In this example we had 9 crystals of two elements and wanted to find one with a band gap of 3.1 eV, within 0.2 eV. We calculated the band gap with r2SCAN0 in VASP, one candidate at a time. We did not relax the structures in this step. They had already been relaxed with PBEsol. The table below lists the mean atomic mass of each candidate, which was already known before the search.

| candidate | structure | mean atomic mass (u) |
|---|---|---|
| TiO2 | P3_221 | 26.62 |
| VF2 | rutile | 29.65 |
| MnO | Cmc2_1 | 35.47 |
| HfO2 | fluorite | 70.16 |
| AlSb | wurtzite | 74.37 |
| CdS | P6_3mc | 72.23 |
| WSe3 | P2_1/c | 105.19 |
| AlN | wurtzite | 20.49 |
| Mg3Sb2 | P-3m1 | 63.29 |

Among crystals of two elements, a higher mean atomic mass had mostly gone together with a smaller band gap in earlier results. This pattern helped us decide which candidate to try.

1. We started with VF2. Its band gap was 4.3 eV.
2. Since the value was too high, the next candidate needed a higher mean atomic mass. We took MnO (35.47 u), which gave 3.1 eV.

That was close enough, and we had found the crystal we were after.